### Which of the crystals that contain silicon has the transverse speed of sound I need

This page records a search among 12 crystals that contain silicon for a transverse speed of sound of 4.330 km/s (tolerance 0.200 km/s). Calculations were done one by one with PET-OMat-S in UPET 0.3.1.

Known mean atomic mass of the candidates:

| candidate | structure | mean atomic mass (u) |
|---|---|---|
| RuWSi | P-62m | 104 |
| HfVW2Si4 | Pmm2 | 89 |
| CoNiSi | half-Heusler | 49 |
| MnAuSi | half-Heusler | 93 |
| Si5PbN8 | Pm | 33 |
| Si5C3 | P-43m | 22 |
| TiTaSi4 | F222 | 57 |
| Ni3Ru2Si10 | I4/mmm | 44 |
| V2Mo2Si7Ge | Cm | 47 |
| Si7GeC8 | P3m1 | 23 |
| Si3Sn5 | P-43m | 85 |
| Pt2Ru2Si3Ge | Pm | 94 |

I chose the next candidate using a trend from earlier results for crystals that contain silicon: where the mean atomic mass is higher, the transverse speed of sound is mostly lower.

The first candidate is CoNiSi, and its transverse speed of sound comes out as 1.762 km/s.

Since the result is below the target, I picked Si5C3, with a lower mean atomic mass of 22 u. Its result is 6.532 km/s.

Linear estimate: mean atomic mass of about 34 u. Nearest candidate left: Si5PbN8 (33 u), result 4.396 km/s.

That matches the target of 4.330 km/s within the tolerance, so this crystal is the one, found after three runs.